### A survey of crystals of space group P3m1 that contain germanium in search of a wanted minimum direct gap

Suppose we need a crystal with a minimum direct gap of 1.51 eV, within 0.20 eV, from a set of 9 crystals of space group P3m1 that contain germanium. Calculations with HSE06@PBE in GPAW are done for one candidate after another. The geometries used here come from an earlier relaxation with r2SCAN. The mean atomic mass of each candidate is already known and is listed below.

\begin{tabular}{lr}
\hline
candidate & mean atomic mass (u) \\
\hline
Si2Ge & 43 \\
MgGeN2 & 31 \\
Ge2SnTe2Se & 100 \\
SrAlGeH & 47 \\
HfSi2GeO8 & 36 \\
Si2GeSnO8 & 31 \\
Mg4SiGeO8 & 23 \\
SiGe2 & 58 \\
BaGaGeH & 70 \\
\hline
\end{tabular}

Earlier results for crystals of space group P3m1 that contain germanium show that those with a higher mean atomic mass mostly have a smaller minimum direct gap. This guides the choice of the next candidate.

Starting with SrAlGeH, we obtain 1.75 eV. The result is too high. Following the rule of thumb, we pick SiGe2, which has a higher mean atomic mass of 58 u, and obtain 1.37 eV. The result agrees with 1.51 eV within the tolerance, so this is the crystal that was sought.